Selection of a crystal with a prescribed volume per atom from crystals that contain tin

The question considered is which of 9 crystals that contain tin reaches a volume per atom of 19.7 Å³, with a tolerance of 0.6 Å³. The volume per atom is computed candidate by candidate, with HSE06 in the unnamed code. The candidates and their known mean atomic mass are as follows.

| candidate | structure | mean atomic mass (u) |
|---|---|---|
| GeSnSe4 | I-4 | 84.54 |
| SiGe4SnN8 | Pm | 39.24 |
| AgPd2Sn | P4/mmm | 109.86 |
| Si3Ge2SnN8 | Pm | 32.88 |
| SiGe4Sn3 | P-43m | 84.34 |
| TiSnO4 | P2_12_12_1 | 38.43 |
| NiCuAu2Sn4 | C2/m | 123.88 |
| Ag7AuSn | Imm2 | 118.97 |
| CuAuPdSn2 | P3m1 | 120.87 |

Earlier results for crystals that contain tin show that those with a higher mean atomic mass mostly have a larger volume per atom. This guides the choice of the next candidate.

The first calculation, for AgPd2Sn, yields 16.9 Å³.

Too low, so the search moves to a higher mean atomic mass. NiCuAu2Sn4, with 123.88 u, gives 20.1 Å³.

The result is close enough to 19.7 Å³, so this is the crystal that was looked for. The search took two runs.